The pressure at which WMoO6 (P4/mmm) reaches a target change in volume per atom

This section records a search for the pressure that brings the change in volume per atom of WMoO6 (P4/mmm) to −2.11 %, with a tolerance of 0.10 %. All runs use PBE in GPAW. Calculations are available only at the following settings: 2.5, 5, 7.5 and 10 GPa.

Starting at 2.5 GPa, the result is −1.11 %. The first run was made at a setting at one end of the range, and its value was too high, so only settings on one side remain. The next run therefore uses 7.5 GPa, which gives −3.15 %. A linear estimate from the last two runs puts the target at about 5.0 GPa. The closest setting available is 5 GPa, and it gives −2.16 %. That is close enough to −2.11 %, and no further runs are made. In total three runs were needed.